Crystals that contain cadmium: locating a target band gap

We seek, among 8 crystals that contain cadmium, a crystal whose band gap is 3.114 eV to within 0.080 eV. Each candidate is calculated in turn using LDA (VWN) in FLEUR. Structural relaxation was carried out separately, with PBEsol, prior to these calculations. The mean atomic mass is already known for each candidate:

```
candidate      structure  mean atomic mass (u)
CdPtS2            P4/mmm                  92.9
ZnGa4CdO8          F-43m                  41.8
CdSnS2            P4/mmm                  73.8
CdPbSb4O12         P-31m                  55.5
ZnCdSn2O6             R3                  51.1
Cd2SeS              R-3m                  84.0
Cd2Pt       antifluorite                 140.0
MgCd2F6            P-3m1                  40.3
```

For crystals that contain cadmium, earlier results indicate that the band gap is mostly smaller where the mean atomic mass is higher. The choice of candidates follows this trend.

1. For CdPbSb4O12, the first candidate, the calculation gives 1.757 eV.
2. This is too low, so a crystal with a lower mean atomic mass is tried next: MgCd2F6, whose mean atomic mass is 40.3 u. It gives 3.162 eV.

The search therefore ends with this crystal.